Among 10 films that contain arsenic, I looked for one with a surface energy of 0.55 J/m², within 0.05 J/m², calculating one at a time with PET-OMat-S+D3(BJ) in UPET.

The table below collects the mean nearest-neighbour distance of the candidates from earlier calculations.

| candidate | crystal structure | film | mean nearest-neighbour distance (Å) |
|---|---|---|---|
| MgSnAs2(110) | I-42d | 8.7 Å | 2.59 |
| InAs(110) | zinc blende | 4.3 Å | 2.62 |
| GaIn5As6(010) | Cm | 19.4 Å | 2.57 |
| Ga4InSbAs4(11-20) | R3m | 6.2 Å | 2.50 |
| BAs(110) | zinc blende | 10.2 Å | 2.04 |
| FeAs2(010) | Pnnm | 14.7 Å | 2.33 |
| AlInAsP(11-20) | R3m | 10.1 Å | 2.44 |
| Al4As3P(010) | Cm | 9.9 Å | 2.39 |
| AlB3As2P2(010) | Cm | 5.1 Å | 2.02 |
| In2AsP(11-20) | R3m | 4.3 Å | 2.54 |

The guide here was a trend from earlier results for films that contain arsenic, in which a larger mean nearest-neighbour distance mostly comes with a lower surface energy. Starting with Al4As3P(010), I got a surface energy of 0.92 J/m². That is too high, so the next candidate needed a larger mean nearest-neighbour distance: GaIn5As6(010), with 2.57 Å. It gave 0.67 J/m². To bring the value down, I chose InAs(110), with a larger mean nearest-neighbour distance of 2.62 Å, and it gave 0.57 J/m². That puts it within the tolerance, so I stopped the search with this crystal.